## Finding a target work function among films with (010) faces that contain molybdenum

Candidates: 10 films with (010) faces that contain molybdenum. Target: a work function of 4.66 eV, within 0.03 eV. Method PBEsol, code Quantum ESPRESSO, one candidate per run. Previously calculated mean nearest-neighbour distance for each candidate:

```
candidate       crystal structure    film  mean nearest-neighbour distance (Å)
Hf2TiMoC4(010)               C2/m   7.9 Å                                 2.10
W3Mo2(010)                   Fmmm   4.4 Å                                 2.56
ZrHfMo2C4(010)               C2/m   6.3 Å                                 2.08
TiMo3N2(010)                 Imm2   6.3 Å                                 2.03
TiMo2(010)                 P2_1/m  11.0 Å                                 2.62
W3MoSi8(010)                 Immm   3.9 Å                                 2.49
TiMoSi2(010)               P2_1/m   6.0 Å                                 2.43
Ta2WMo2(010)                 Fmmm   4.6 Å                                 2.61
Mo2Si3Ge(010)                Amm2   6.8 Å                                 2.56
TaNbW2Mo2(010)               Amm2   6.8 Å                                 2.71
```

Among films with (010) faces that contain molybdenum, a larger mean nearest-neighbour distance mostly goes with a larger work function, according to earlier results. The search uses this. First calculated: TiMoSi2(010), at 4.44 eV. Too low. The next choice is W3Mo2(010), whose mean nearest-neighbour distance is larger at 2.56 Å. It yields 4.65 eV. This crystal meets the criterion, so no further candidates are checked.